Calculations with HSE06@PBE in GPAW tell us at which biaxial strain in the (0001) plane the band gap of GaAlAs2 (P3m1) equals 1.736 eV within 0.030 eV. A relaxation with r2SCAN precedes these calculations and supplies the structures. Only the settings 0, +1.2, +2.4 and +3.6 % are available for a run, and the search stays within them.

We start at +2.4 % and obtain 1.329 eV. This is too low, and a single run does not show which way to go. A second run at +3.6 % gives 1.065 eV. A linear estimate from the last two runs puts the target near +0.5 %. We run the nearest available setting, 0 %, and obtain 1.750 eV. This lies within the tolerance, so the search stops after three runs.